Among 11 crystals that contain yttrium, a crystal is sought with a maximum zone-centre phonon frequency without LO shift of 438.7 cm⁻¹, within a tolerance of 20.0 cm⁻¹. The maximum zone-centre phonon frequency without LO shift of each candidate is calculated in turn with SevenNet-0, using SevenNet.

The bulk modulus of each candidate is known from earlier calculations and is listed below.

| candidate | bulk modulus (GPa) |
|---|---|
| Y4P3F3 (P2/m) | 72.18 |
| YAlO3 (Imma) | 182.02 |
| YAl4N5 (R-3m) | 226.32 |
| YMn2O4 (C2/c) | 110.31 |
| CaYPS (P4/mmm) | 72.85 |
| YZr3HfAlN2 (P3m1) | 124.80 |
| YScAl2O6 (P-3m1) | 180.63 |
| Y2Si3P4O3 (P-42_1m) | 80.44 |
| YAlNi4 (P-6m2) | 136.47 |
| NaYF4 (R-3m) | 50.42 |
| YScN2 (C2/m) | 184.32 |

Previous results for crystals that contain yttrium indicate that the maximum zone-centre phonon frequency without LO shift is mostly higher where the bulk modulus is higher. This relation informs the selection.

1. The first calculation, for YScN2, gives a maximum zone-centre phonon frequency without LO shift of 611.6 cm⁻¹.
2. Being too high, this value points to a crystal with a lower bulk modulus. YZr3HfAlN2, with 124.80 GPa, is calculated next and gives 435.9 cm⁻¹.

The result matches the target of 438.7 cm⁻¹, so this crystal is the one sought.